This entry records the search for a crystal, among 9 crystals of space group Cm, with a minimum direct gap of 1.98 eV, within 0.07 eV. The minimum direct gap is calculated with PBEsol in VASP 6.6.1, one candidate at a time. The structural parameters on which these values rest were obtained in an earlier relaxation with PBE.

For all candidates, the mean atomic mass is available in advance, as shown below.

| candidate | mean atomic mass (u) |
|---|---|
| GaAlAs2 | 62 |
| Ti4SN4O | 30 |
| GaAlN2 | 31 |
| GaAlSb2 | 85 |
| Mg2ZnCdSe4 | 68 |
| Al2GaIn2As5 | 73 |
| Al2GaInO6 | 33 |
| AlGa4InN6 | 42 |
| GaAlP2 | 40 |

In earlier results for crystals of space group Cm, those with a higher mean atomic mass have, for the most part, a smaller minimum direct gap. The selection of candidates takes this into account.

The initial calculation, for GaAlSb2, returns 0.24 eV. Too low. The search turns to AlGa4InN6, whose mean atomic mass of 42 u is lower, and finds 1.49 eV. This lies below the target. With its lower mean atomic mass of 30 u, Ti4SN4O is calculated next and gives 1.97 eV. The deviation from the target is within the tolerance, which identifies this crystal as the one sought.